The search covers 13 crystals of space group P-3m1, with the goal of a density of 5.633 g/cm³ within 0.200 g/cm³. One candidate at a time is calculated with PBE, run in the unnamed plane-wave code. For all candidates, the mean atomic mass is known in advance, as shown below.

\begin{tabular}{lr}
\hline
candidate & mean atomic mass (u) \\
\hline
HfMoCN & 75.1 \\
CuAu3Sn4 & 141.2 \\
Mn2FeO3 & 35.6 \\
Ba3Nb2ZnO9 & 53.8 \\
Cu2GePbO4 & 58.9 \\
NiPd5 & 98.5 \\
Mn2Pd & 72.1 \\
La2ScAl3O9 & 36.5 \\
HfCdCu2O4 & 60.2 \\
CuAuPd2Sn2 & 118.5 \\
BaCaGa4P4 & 58.0 \\
BaSr2Pb3O9 & 71.9 \\
Sr2MgNb2PbO9 & 49.1 \\
\hline
\end{tabular}

Earlier results for crystals of space group P-3m1 show that those with a higher mean atomic mass mostly have a higher density. This trend guides the choice of the next candidate.

For NiPd5, the first candidate, the result is 11.106 g/cm³.

To bring the value down toward the target, we move to a lower mean atomic mass with La2ScAl3O9, whose mean atomic mass is 36.5 u. Its result is 5.699 g/cm³.

The result falls within the tolerance, so this crystal is the one sought, found after two runs.